# Searching crystals of space group Pm that contain nitrogen for a crystal with a given minimum direct gap

We calculate the minimum direct gap of 10 crystals of space group Pm that contain nitrogen one by one with r2SCAN in the unnamed plane-wave code until one reaches 4.177 eV within 0.200 eV.

The table shows the volume per atom of every candidate, taken from earlier calculations.

| candidate | volume per atom (Å³) |
|---|---|
| GaAl3N4 | 10.648 |
| ZrSi2Ge3N8 | 12.431 |
| AlIn3N4 | 14.155 |
| MgGaInSnN4 | 13.639 |
| TiSi2Ge3N8 | 11.918 |
| Al5B3N8 | 8.676 |
| Si5GeN8 | 10.703 |
| GaIn3N4 | 14.460 |
| Al5Ga3N8 | 10.768 |
| HfSi2Ge3N8 | 12.372 |

Among crystals of space group Pm that contain nitrogen, a larger volume per atom mostly goes with a smaller minimum direct gap, according to earlier results. The search uses this to pick candidates. First we calculate MgGaInSnN4 and obtain 0.921 eV. The result is too low, so we move to a crystal with a smaller volume per atom: GaAl3N4, with 10.648 Å³. It gives 4.146 eV. This is the crystal in question, and the search ends after two runs.